Here is how I searched 12 crystals that contain cadmium for a transverse speed of sound of 2.94 km/s, to within 0.09 km/s. Each candidate was calculated separately with MACE-MPA-0 in MACE.

Earlier calculations give the mean nearest-neighbour distance for each candidate, as follows:

| candidate | mean nearest-neighbour distance (Å) |
|---|---|
| Cr6CdGe (Pm-3) | 2.25 |
| Ta2Cd2O7 (Fd-3m) | 2.07 |
| Li6CdO4 (P4_2/nmc) | 1.98 |
| MgZn2CdTe4 (Cm) | 2.73 |
| Mn2CdFe4Sn (R-3m) | 2.58 |
| Zn2Cd2SeS3 (P3m1) | 2.44 |
| ZnCd2Te3 (P3m1) | 2.79 |
| Cd2PI (R-3m) | 2.85 |
| CdSiGeSnO7 (P1) | 1.77 |
| CdCu2Sn (P-6m2) | 2.62 |
| ZrCdO3 (R-3) | 2.12 |
| Ca2Mg2CdO5 (Immm) | 2.22 |

From what we already know about crystals that contain cadmium, a lower transverse speed of sound usually comes with a larger mean nearest-neighbour distance. That guided the next pick.

The first candidate was Ca2Mg2CdO5. Its transverse speed of sound is 4.23 km/s. Too high. Next I took MgZn2CdTe4, whose mean nearest-neighbour distance is larger (2.73 Å), and got 1.77 km/s. The last two points, on a straight line, suggest a mean nearest-neighbour distance of about 2.49 Å. Among those left, Zn2Cd2SeS3 is nearest with 2.44 Å. It came out at 2.09 km/s. Too low. Next I took Cr6CdGe, whose mean nearest-neighbour distance is smaller (2.25 Å), and got 2.90 km/s. So this is the crystal I was looking for, and I stopped after four runs.